At which thickness of a film with (11-20) faces does the minimum direct gap of Hg2TeSe (P3m1) reach 1.1 eV, within 0.1 eV? We answer this with calculations using PBEsol in VASP. Runs are available at 4.5, 6.7, 8.9 and 11.2 Å and at no other settings.

We start at 4.5 Å and get 1.5 eV.

The value from the first run, made at the end of the range, is too high. The remaining settings all lie on one side, so 8.9 Å comes next. It yields 0.8 eV.

Now the target is bracketed by 4.5 Å and 8.9 Å. A run at 6.7 Å, between the two, gives 1.1 eV.

We are now close enough to the target of 1.1 eV, and the search is complete after three runs.

Below is the full list of runs from the steps above, kept in the order in which they were made.

```
thickness (Å)  minimum direct gap (eV)
4.5                                1.5
8.9                                0.8
6.7                                1.1
```